### Search for a target volume per atom among crystals of space group P-4m2

Which of 12 crystals of space group P-4m2 has a volume per atom of 23.340 Å³, within 0.900 Å³? The volume per atom is calculated for one candidate at a time with TM in VASP 6.6.1.

The mean atomic mass of each candidate is already known:

| candidate | mean atomic mass (u) |
|---|---|
| Ga3AuAs2Se2 | 89.24 |
| B2AsP | 31.88 |
| Si2GeC | 35.20 |
| In2Cu2SnSb | 99.53 |
| ZnPbTe2 | 131.94 |
| Zn3CdO4 | 46.57 |
| MgHgSe2 | 95.71 |
| HgPbSe2 | 141.43 |
| Ga3CuAs2Se2 | 72.56 |
| B2PN | 16.65 |
| HgCdSe2 | 117.74 |
| Zn3CdSe4 | 78.05 |

Among crystals of space group P-4m2, a higher mean atomic mass has mostly gone with a larger volume per atom in earlier results. The choice of candidates follows this rule. For HgPbSe2, the first candidate, the volume per atom comes out as 33.866 Å³. To lower the result, Ga3AuAs2Se2, with a lower mean atomic mass of 89.24 u, is calculated next: 23.420 Å³. The search ends here, as this crystal fulfils the requirement.